## Screening of crystals of space group Immm with respect to mean nearest-neighbour distance

A crystal with a mean nearest-neighbour distance of 1.992 Å, within 0.020 Å, was searched for among 12 crystals of space group Immm. To this end, the mean nearest-neighbour distance was computed with UPET, using PET-MAD-S 1.6+D3(BJ), for one candidate at a time. The candidates are listed below together with their known mean atomic mass.

| candidate | mean atomic mass (u) |
|---|---|
| Sc2GaN3 | 33.61 |
| Ca3MgF8 | 24.71 |
| Sc2AlN3 | 26.49 |
| BaCa2F6 | 36.83 |
| MgZn3Cl8 | 42.00 |
| MgZn3F8 | 31.04 |
| Ag3BrCl2 | 79.07 |
| MgZnCd2F8 | 38.87 |
| Si2GeSnO8 | 31.29 |
| NaLi2F3 | 15.64 |
| Zr2HfTiO8 | 44.73 |
| Sc2InN3 | 41.13 |

Candidates were selected with the help of earlier results for crystals of space group Immm, which show that a higher mean atomic mass mostly coincides with a larger mean nearest-neighbour distance.

A value of 2.013 Å was obtained for the first candidate, Zr2HfTiO8. As the value was too high, MgZn3Cl8 was taken next because of its lower mean atomic mass of 42.00 u. A value of 2.412 Å was obtained. With MgZn3Cl8, the result departed from the target despite the rule of thumb, so the mean atomic mass is evidently not decisive on its own. The search was then continued. Since the value exceeded the target, Ca3MgF8, with a lower mean atomic mass of 24.71 u, was calculated next, yielding 2.094 Å. Fitting a straight line to the last two results pointed to a mean atomic mass of about 19.16 u. Next was NaLi2F3, with 15.64 u, the nearest available. Result: 2.003 Å. This crystal matches the target of 1.992 Å within the tolerance and was accordingly taken as the result of the search.